# Looking for a target minimum direct gap among crystals that contain aluminium

Here's the question. We have 14 crystals that contain aluminium. Which one has a minimum direct gap of 2.10 eV, within 0.20 eV? We calculate the minimum direct gap with r2SCAN in VASP, one candidate at a time. The geometries here were relaxed with PBEsol first. These calculations used them as they were. The table lists the mean atomic mass for each candidate. We have those numbers already.

| candidate | structure | mean atomic mass (u) |
|---|---|---|
| Al7BP8 | R3m | 28.0 |
| YScAl2In2N6 | P3m1 | 41.8 |
| ScAl5Ag6O12 | P-31m | 42.5 |
| LiAlGeO4 | I-4 | 24.4 |
| Al4AsP3 | Cm | 34.5 |
| Al2SiGeO7 | Cm | 24.2 |
| MgAl2O4 | Imma | 20.3 |
| Al3As2P | P3m1 | 43.6 |
| Al4As2PN | P-42m | 37.8 |
| Y5AlN6 | P-6m2 | 46.3 |
| ScAl2GaN4 | P4mm | 28.1 |
| AlIn3As4 | P3m1 | 83.9 |
| AlGaSe3 | R-3c | 66.7 |
| AlNO4 | P2_1 | 17.5 |

For crystals that contain aluminium, a higher mean atomic mass mostly goes with a smaller minimum direct gap. That is what earlier results show. So it guides our choice. Let's begin with AlNO4. We get 6.36 eV. Too high. So next we want a higher mean atomic mass. That's Y5AlN6, at 46.3 u. It gives 1.52 eV. Put a straight line through the last two results. It puts the target at a mean atomic mass of about 42.8 u. Of those left, ScAl5Ag6O12 comes closest, at 42.5 u. It gives 2.07 eV. So the answer is ScAl5Ag6O12, with 2.07 eV. We needed three runs to get there.